TaWSe2S2 (P-6m2): mean nearest-neighbour distance against biaxial strain in the (0001) plane

We look for the biaxial strain in the (0001) plane at which TaWSe2S2 (P-6m2) has a mean nearest-neighbour distance of 2.5191 Å. A deviation of up to 0.0020 Å is accepted. Each run is an r2SCAN+D3(BJ) calculation with GPAW. The list of possible settings is fixed: -1.5, 0, +1.5 and +3 %. Runs at other settings are not possible.

The first run, at 0 %, gives 2.4968 Å. The search stands at a value that is too low. It is known that stretching a crystal usually moves its atoms apart. Following that, the next setting is +1.5 %. It gives 2.5081 Å.

The last two runs suggest, by a straight line, a setting of about +3.0 %. The closest we can use is +3 %. It gives 2.5204 Å. Result: +3 % gives 2.5204 Å, which meets the target.